This search finds the pressure for which the density of Si3Ge7 (R3m) equals 4.22 g/cm³ within 0.01 g/cm³. Calculations: GFN1-xTB, tblite. The available settings are 0, 0.5, 1 and 2 GPa. No other settings can be run.

A first calculation at 0 GPa returns 4.17 g/cm³.

So far the result is too low. We know that pressure raises the density. This points to 1 GPa, which gives 4.22 g/cm³. This is within the tolerance, so the search ends.